For Ta2WMoN4 (P3m1), the pressure is sought at which the lattice parameter c equals 11.456 Å, within 0.003 Å. Calculations with PBEsol, carried out in VASP, provide the answer. Calculations can be performed only at the following settings: 0, 2, 4 and 8 GPa.

The search begins at 2 GPa, where the value obtained is 11.504 Å. The next run uses 8 GPa and gives 11.454 Å. This setting was chosen because the value so far was too high, and pressure usually shortens the lattice parameters. This result agrees with the target of 11.456 Å within the tolerance, and the search ends after two runs. An interpolation between the runs places the exact value of 11.456 Å at approximately 7.76 GPa.